The question was at which biaxial strain in the (001) plane the density of YSc3Al2N6 (C2) came to 4.628 g/cm³, within 0.010 g/cm³. This was answered by PBE calculations in VASP. We could run the calculations at -2, -1, 0, +1 and +2 %, and at no other settings.

Started at -1 %. Result: 4.548 g/cm³.

The value so far was too low. Since stretching a crystal usually lowers its density, the next run used -2 %, on the side this pointed to, and gave 4.623 g/cm³. The result lay within the tolerance, so the search stopped there.